# Candidates for a target Young's modulus among crystals that contain tantalum

The task is to find which of 9 crystals that contain tantalum has a Young's modulus of 352.63 GPa, within 10.00 GPa. Single-candidate runs with GFN1-xTB in tblite are used. The candidates and their volume per atom, taken from earlier calculations:

```json
[
  {"candidate": "TaSi3Ge4 (P-43m)", "volume per atom (Å³)": 22.91},
  {"candidate": "TaNb6 (I4/mmm)", "volume per atom (Å³)": 18.74},
  {"candidate": "TaWMo2S8 (P3m1)", "volume per atom (Å³)": 17.34},
  {"candidate": "TaSi3Ge4 (P-4m2)", "volume per atom (Å³)": 22.52},
  {"candidate": "TaW6 (I4/mmm)", "volume per atom (Å³)": 16.77},
  {"candidate": "TaSi3Ge4 (Amm2)", "volume per atom (Å³)": 22.73},
  {"candidate": "TaSi3Ge3C (Cm)", "volume per atom (Å³)": 19.00},
  {"candidate": "TaSi4Ge5 (I-4m2)", "volume per atom (Å³)": 22.74},
  {"candidate": "TaW6 (Fmmm)", "volume per atom (Å³)": 17.02}
]
```

The selection uses a trend seen in earlier results for crystals that contain tantalum: a larger volume per atom mostly comes with a lower Young's modulus.

1. TaNb6 is taken first. Result: 111.94 GPa.
2. Below target, so the next choice is TaW6 (I4/mmm), with a smaller volume per atom of 16.77 Å³. It yields 380.63 GPa.
3. By a linear estimate, the target corresponds to a volume per atom of roughly 16.98 Å³. Of those left, TaW6 (Fmmm), at 17.02 Å³, is the closest and yields 357.55 GPa.

With a deviation from 352.63 GPa inside the tolerance, this crystal is the one sought.